Adjustment of biaxial strain in the (100) plane to set the density of NiIr7 (C2/m)

The biaxial strain in the (100) plane is sought at which NiIr7 (C2/m) has a density of 20.95 g/cm³, with a tolerance of 0.05 g/cm³. Calculations with PET-OMat-S in UPET decide the question. Calculations are available only at the following settings: -1.2, 0, +1.2 and +2.4 %.

The first run, at 0 %, gives 20.60 g/cm³.

It is known that stretching a crystal usually lowers its density. With the present value too low, the next run uses -1.2 % and gives 20.96 g/cm³.

The tolerance is met, and no further runs are needed. The search took two runs.

By interpolation, the setting for exactly 20.95 g/cm³ is about -1.17 %.